# Finding the pressure that gives HfTi2Pb3O9 (Cmmm) a chosen lattice parameter b

The question here is at which pressure the lattice parameter b of HfTi2Pb3O9 (Cmmm) reaches 16.72 Å, to within 0.01 Å. We answer it with PET-MAD-S 1.6 calculations in UPET 0.3.1. Keep in mind that the search is limited to the settings 0, 2, 4 and 8 GPa, because runs can only be carried out at these.

Our first calculation is at 0 GPa. The result is 16.97 Å. The result so far is too high. Since pressure usually shortens the lattice parameters, the next setting should lie on the side that corrects this, so we ran 4 GPa, which gave 16.84 Å.

A straight line through the last two runs reaches the target at about 7.7 GPa. The nearest available setting is 8 GPa, which gives 16.72 Å. This meets the target within the tolerance, and the search stops here. All together, three runs were made.